Using PET-MAD-S 1.6 in UPET 0.3.1, we looked for the biaxial strain in the (001) plane at which the mean nearest-neighbour distance of Ti3VB4 (Pm) comes to 2.058 Å, allowing a deviation of 0.001 Å. Calculations are available only at 0, +1, +2 and +3 %, so the answer is limited to these settings.

At +1 %, the starting point, the result is 2.069 Å.

It is known that stretching a crystal usually moves its atoms apart. As the value so far is too high, the search turned to 0 %, where the result was 2.058 Å. That is close enough to the target, 2.058 Å, and the search stops here after two runs.